**Strain along [100] under uniaxial stress needed for a target uniaxial stress in AlInSe2 (Cm)**

Goal: find the strain along [100] under uniaxial stress at which AlInSe2 (Cm) has a uniaxial stress of −1.110 GPa, within 0.100 GPa. We use PBE+D3(BJ) calculations in the unnamed plane-wave code. The data set covers -2, -1, +1 and +2 % and no other settings.

Run 1 is at +2 %. The result is 1.273 GPa. Because more stretching needs more tensile stress, a value that is too high calls for a move to +1 %. The run with +1 % gives 0.629 GPa. By a straight line through the last two points, the target lies at about −1.7 %. Nearest setting: −2 %. Result: −1.167 GPa. The result is within the tolerance, so no further run is needed.